The question is at which biaxial strain in the (0001) plane the strain normal to the plane of SiGe2Sn (P3m1) reaches -0.764 %, within 0.080 %. I answered it with PET-MAD-S 1.6 calculations in UPET. We can only run the calculations at -2, -1, +1 and +2 %.

The first setting is +1 %. The result is -0.392 %.

The value so far is too high. Since a crystal that is stretched in a plane usually gets thinner across it, the next run was +2 %, which gave -0.756 %.

The result is within the tolerance. The search is finished after two runs.